Among crystals that contain zirconium: a crystal with a specified Fermi velocity

The aim is to find, among 12 crystals that contain zirconium, one with a Fermi velocity of 2.31 ×10⁵ m/s, to within 0.20 ×10⁵ m/s. The Fermi velocity is calculated with optB86b-vdW in VASP, one candidate at a time. For each candidate, the volume per atom from earlier calculations is as follows.

```
candidate    structure  volume per atom (Å³)
ZrN            WC type                 12.28
ZrTiC2            P2/m                 11.95
YZrN2             R-3m                 13.04
ZrTe       zinc blende                 33.90
ZrTiGe2           P2/m                 17.66
ZrTaC2            R-3m                 11.95
ZrNbC2            R-3m                 12.07
ZrGe         rock salt                 20.37
ZrTiC2            R-3m                 11.53
ZrHf             P-3m1                 22.36
Zr2TeN          P4/mmm                 19.23
ZrZn         CsCl type                 18.20
```

In crystals that contain zirconium, as earlier results show, a lower Fermi velocity mostly accompanies a larger volume per atom. The search uses this as a guide.

Starting with ZrNbC2, the calculated Fermi velocity is 6.03 ×10⁵ m/s.

Too high, so the search moves to a larger volume per atom and takes ZrHf, with 22.36 Å³. The result is 3.26 ×10⁵ m/s.

Above target. Next is ZrTe, whose volume per atom is larger, at 33.90 Å³. It returns 2.39 ×10⁵ m/s.

Close enough to 2.31 ×10⁵ m/s, so this crystal is the one looked for.